Target: a longitudinal speed of sound of 3.936 km/s, within 0.200 km/s, among 9 crystals of space group Imm2. Each candidate is calculated separately with SevenNet-l3i5 in SevenNet. The candidates, with their mean atomic mass, which is known already:

```
candidate	mean atomic mass (u)
AlB2Sb3	69.0
Zn3TeSe2	80.3
AlB2As3	45.6
AlB2P3	23.6
AlB2N3	15.1
CdHg4S5	107.5
TiTaVC3	52.6
ZrHfTiN3	59.9
AlW2Mo2S8	64.8
```

Past results on crystals of space group Imm2 point one way. A higher mean atomic mass usually comes with a lower longitudinal speed of sound, and that helps decide what to try.

Starting with AlB2As3, the calculated longitudinal speed of sound is 5.347 km/s.

That's too high, so next is a crystal with a higher mean atomic mass: ZrHfTiN3, at 59.9 u. It gives 6.892 km/s.

Against the rule of thumb, ZrHfTiN3 moved away from the target. Mean atomic mass is a guide, not the whole story. With the result too high, a higher mean atomic mass was called for, and Zn3TeSe2 (80.3 u) came next, giving 3.880 km/s.

That is the one. Finished after three runs.